We determine, through calculations with PBE in Quantum ESPRESSO 7.5, the biaxial strain in the (001) plane at which the band gap of ZrHfTi2O8 (I-4) equals 3.010 eV within 0.010 eV. Because the runs could be performed only at -2.4, -1.2, 0, +1.2 and +2.4 %, the search for the wanted value is restricted to these settings.

Starting at 0 %, the calculation returns 3.171 eV. The result lies above the target, and with only one run the direction is unknown, so a second run follows at -2.4 %, giving 3.288 eV.

A linear estimate from the last two runs points to about +3.3 %, so we run at +2.4 %, the closest available setting, and obtain 3.009 eV. The value is therefore acceptable, and the search concludes after three runs in total.